We want to find the strain along [110] under uniaxial stress at which the mean nearest-neighbour distance of ZrO2 (P4_2/nmc) comes to 2.0711 Å, to within 0.0005 Å, and use PET-MAD-S 1.6 calculations in UPET for this purpose. We cannot choose the setting freely, because runs are possible only at -2.25, -1.5, -0.75 and 0 %.

Our first run is at −0.75 %. It gives 2.0680 Å.
Our current result is too low. We know from physics that stretching a crystal usually moves its atoms apart. This points to 0 % as the next setting, and the calculation gives 2.0708 Å.
With this value inside the tolerance, the search is complete after two runs.